Our question concerns TaC (rock salt): what share of C replaced by Si brings its density of states near the Fermi level to 0.60 states/eV per atom, give or take 0.01 states/eV per atom? To find out, we run PBEsol calculations in FLEUR MaX-R8.1. All calculations start from structures that were relaxed with PBE in a previous step. The set of possible settings is fixed: runs can be made at 25, 50, 75 and 100 %, but not at any other value.

We begin with a run at 25 %, which gives 0.39 states/eV per atom. Run one took an extreme setting and fell short. Settings on one side are all that is left. Trying 75 % gives 0.53 states/eV per atom. Fitting a straight line through the last two runs, we expect the target at about 100 %, so the next run is at 100 %, the nearest possible setting. It gives 0.60 states/eV per atom. This result is within the tolerance, which completes the search.